**Matching a set Debye temperature within crystals of space group R3**

Question: which of 11 crystals of space group R3 has a Debye temperature of 508.0 K, within 10.0 K? We calculate the Debye temperature with MACE-MPA-0 in MACE 0.3.16, one candidate at a time.

Known mean nearest-neighbour distances of the candidates, from earlier calculations:

```
candidate,mean nearest-neighbour distance (Å)
MgTi2CdO6,1.921
TiRu2BiO6,2.040
Mg2HfTiO6,1.981
MgHfAl2O6,1.918
MgSn2PbO6,2.128
MgBe4Au3,2.434
InCuGeSnO6,1.992
Li2NbAsO6,1.925
MgSc2HfO6,2.061
GaFe3O6,1.987
Ni2PtTeO6,2.071
```

For crystals of space group R3, earlier results point one way: a larger mean nearest-neighbour distance mostly comes with a lower Debye temperature. The choice of candidate follows this.

1. Ni2PtTeO6 first. Its Debye temperature is 379.9 K.
2. Too low. So next a crystal with a smaller mean nearest-neighbour distance: MgTi2CdO6, whose mean nearest-neighbour distance is 1.921 Å. It gives 511.0 K.

So this is the crystal we were looking for.